The Fermi velocity of Sb (Pm-3m) as a function of pressure, with a search for a target value

For Sb (Pm-3m), I want the pressure that puts the Fermi velocity at 15.67 ×10⁵ m/s, within 0.01 ×10⁵ m/s. The runs use PBE in VASP 6.6.1. I can give results for 0, 0.5, 1 and 1.5 GPa only, since these are the settings at which runs are possible.

Starting at 0 GPa, I get 15.60 ×10⁵ m/s.

The first run uses the setting at one end of the range and gives a value that is too low. Only settings on one side remain, so 0.5 GPa comes next. It gives 15.67 ×10⁵ m/s. With this, the search is done. The result is within the tolerance, and it took two runs.